Reaching a set density in In (bcc) by varying the share of In replaced by Sn

Goal: find the share of In replaced by Sn at which In (bcc) has a density of 7.356 g/cm³ (±0.002 g/cm³). All runs used PET-MAD-S 1.6 in UPET. Runs are only available at 0, 25, 50, 75 and 100 %.

A first run at 0 % gives 7.215 g/cm³.
50 % comes next, because the first run sat at the limit of the settings and fell short, leaving only one side. It gives 7.357 g/cm³.
That meets the target of 7.356 g/cm³ within the tolerance, so no further runs are needed.